This section determines the strain along [1-100] under uniaxial stress at which the mean nearest-neighbour distance of BaAu5 (P6/mmm) equals 2.8743 Å to within 0.0008 Å, using PBEsol calculations in VASP. The available runs are restricted to 0, +1.5, +3 and +4.5 %, and no intermediate settings can be computed.

The first run, at 0 %, gives 2.8852 Å. The search began at an extreme of the available settings. The value obtained there was too high, which leaves only settings on one side. Of these, +1.5 % is taken next and gives 2.8788 Å. A linear estimate from the last two runs gives about +2.6 %. Since +3 % is the nearest available setting, it is used next, yielding 2.8741 Å. The target, 2.8743 Å, is thus reached within the tolerance after three runs.